The aim is to find the pressure that brings the mean nearest-neighbour distance of GaInSbAs (C2/m) to 2.7940 Å, within a tolerance of 0.0030 Å. The calculations are carried out with PBEsol in VASP. The accessible settings are limited to 0, 2, 4 and 6 GPa, and the answer is therefore confined to these values.

Starting at 0 GPa, the calculation yielded 2.8180 Å.

Given that pressure usually brings the atoms closer together, a value that is too high indicates on which side the next setting should lie. Accordingly, 2 GPa was chosen and gave 2.7919 Å.

This result falls within the accepted tolerance around the target of 2.7940 Å. No further setting was tested.